### A target band gap in crystals of space group P-1

Here's the question. We have 17 crystals of space group P-1. Which one has a band gap of 0.50 eV, within 0.10 eV? We calculate the band gap with PBE in VASP, one candidate at a time. Here is what earlier calculations give for the formation energy of each candidate.

```
candidate    formation energy (eV/atom)
Na4SnO4                           -1.57
ZnCdPt2F12                        -1.70
AgGeF6                            -1.89
ZnAgP2HO7                         -1.70
ZrHfCoP                           -0.95
AgSnF6                            -1.92
Sc2Al3GaN6                        -1.13
FeHSe2                            -0.04
Li2BiAsCl12                       -0.77
Li2BiAsF12                        -2.27
Mg10ZnCdO12                       -2.44
HfSiGe2O8                         -2.26
Li2BiSbF12                        -2.36
Li2BiPF12                         -2.44
ScAlBr2Cl4                        -1.61
TaNbRe2Si8                        -0.41
Ta2NbMoO8                         -2.43
```

We look at earlier results for crystals of space group P-1. Those with a higher formation energy mostly show a smaller band gap. So we choose with that in mind.

First candidate: ScAlBr2Cl4. Result: 2.07 eV. That's above the target. We go for a higher formation energy: Li2BiAsCl12, with -0.77 eV/atom. Result: 0.46 eV. That is close enough to 0.50 eV. We are done after two runs.